We want the biaxial strain in the (0001) plane at which LiNbO3 (R3c) has a minimum optical phonon frequency of 152.41 cm⁻¹, to within 1.00 cm⁻¹. The runs below use PBEsol in the unnamed plane-wave code. Keep in mind that the calculations are available at -2, -1, 0, +1 and +2 % and at no other settings.

Starting at 0 %, we obtain 147.84 cm⁻¹. Too low. One run is not enough to know which way to go, so the next run is at -2 %. It gives 156.87 cm⁻¹. The last two runs suggest, by a straight line, a setting of about -1.0 %. At -1 %, the closest available, the result is 152.61 cm⁻¹. This falls inside the tolerance, so no further runs are needed. In total the search took three runs.